Selection from crystals that contain sulfur on the basis of minimum direct gap

We require a crystal, from 8 crystals that contain sulfur, whose minimum direct gap is 0.6 eV (tolerance 0.1 eV). Each candidate is calculated in turn with the unnamed plane-wave code at the PBE+D3(BJ)-ATM level.

For each candidate, the volume per atom from previous calculations is tabulated below.

```
candidate  structure  volume per atom (Å³)
AlGaIn2S6      P-6m2                 20.85
In2SeS         P-3m1                 28.06
LaBiS2O       P4/nmm                 22.60
ZrPtS4          P2/m                 19.98
NbCu3Se3S        R3m                 21.40
LiScS2          R-3m                 17.12
NaLiS2          P3m1                 18.60
GaInSeS         P3m1                 25.37
```

The selection draws on earlier results for crystals that contain sulfur, in which a larger volume per atom has mostly been accompanied by a smaller minimum direct gap. Starting with LiScS2, the minimum direct gap comes out at 2.4 eV. Being too high, this points towards a larger volume per atom. The candidate GaInSeS, with a volume per atom of 25.37 Å³, gives 0.5 eV. That matches the target of 0.6 eV, so this is the crystal being looked for.